This search looks for the volume per atom that gives Au (fcc) a pressure of 18.3 GPa, within 2.0 GPa. All runs use HF in VASP 6.6.1. Runs can only be done at the following settings: 15.844, 16.181, 16.518, 17.529 and 20.769 Å³.

The first result, at 16.181 Å³, is 34.9 GPa.
The value so far is too high. Since a smaller volume means a higher pressure, the next setting to try is 16.518 Å³, and it gives 29.7 GPa.
From a straight line through the last two points, the target should be at roughly 17.26 Å³. At 17.529 Å³, the nearest setting, we get 17.4 GPa.
That lands within the tolerance, so we are done after three runs.